# Searching crystals that contain hydrogen for a given density

The task is to find, among 12 crystals that contain hydrogen, one with a density of 2.9 g/cm³ ± 0.3 g/cm³. The candidates are calculated one after another with PBE in VASP. The mean atomic mass of each candidate is known beforehand. The values are:

```json
[
  {"candidate": "BaH", "structure": "rock salt", "mean atomic mass (u)": 69},
  {"candidate": "NaCuH2", "structure": "P-6m2", "mean atomic mass (u)": 22},
  {"candidate": "CaB2H2", "structure": "P-3m1", "mean atomic mass (u)": 13},
  {"candidate": "SrScH6", "structure": "Pm", "mean atomic mass (u)": 17},
  {"candidate": "Al2H", "structure": "antifluorite", "mean atomic mass (u)": 18},
  {"candidate": "Zn2HO4", "structure": "I4/mmm", "mean atomic mass (u)": 28},
  {"candidate": "HgH5", "structure": "P6/mmm", "mean atomic mass (u)": 34},
  {"candidate": "Ga2H", "structure": "P6/mmm", "mean atomic mass (u)": 47},
  {"candidate": "Li4HN", "structure": "P6/mmm", "mean atomic mass (u)": 7},
  {"candidate": "TiH4", "structure": "P1", "mean atomic mass (u)": 10},
  {"candidate": "Hf2H5", "structure": "P-6m2", "mean atomic mass (u)": 52},
  {"candidate": "Hf3H4", "structure": "I4/mmm", "mean atomic mass (u)": 77}
]
```

For crystals that contain hydrogen, earlier results indicate that a higher mean atomic mass mostly goes with a higher density. The search uses this relation.

The first candidate is TiH4. Its density comes out as 2.0 g/cm³.

A candidate with a higher mean atomic mass should bring the value up. The next one is SrScH6, whose mean atomic mass is 17 u, and it gives 3.1 g/cm³.

This matches the target of 2.9 g/cm³ within the tolerance. The crystal sought has been found.